Searching among crystals that contain germanium for a target formation energy

Which of 14 crystals that contain germanium has a formation energy of -2.531 eV/atom, to within 0.100 eV/atom? To answer this, the formation energy is calculated with SevenNet-l3i5 in SevenNet for one candidate at a time. Previous calculations supply the following values of the mean nearest-neighbour distance for the candidates.

```
candidate     structure  mean nearest-neighbour distance (Å)
ZrHfGe2O8           I-4                                 1.85
ZnCu2GeSe4          I-4                                 2.43
ZrGeO4             Cmmm                                 1.96
HfSiGeS6             P2                                 2.21
Mg2SiGeO6            Cc                                 1.76
W3Si5Ge            Fmm2                                 2.63
Mg4Hf2SiGeN8         P1                                 1.94
LaAlGe           I4_1md                                 2.76
RuGeO4             Cmmm                                 1.94
MnRuGe         P6_3/mmc                                 2.51
Ge3Sn               R3m                                 2.54
Pt4Si3Ge             Pm                                 2.45
SiGe7             P-43m                                 2.45
MgGeO3               Cm                                 1.85
```

Previous results for crystals that contain germanium indicate that the formation energy is mostly higher where the mean nearest-neighbour distance is larger. This relation informs the selection.

For MgGeO3, the first candidate, the calculation yields -1.931 eV/atom. This result is too high, so a crystal with a smaller mean nearest-neighbour distance is taken next: Mg2SiGeO6, with a mean nearest-neighbour distance of 1.76 Å. It gives -2.458 eV/atom. With this value, the crystal meets the target of -2.531 eV/atom and the search is complete after two runs.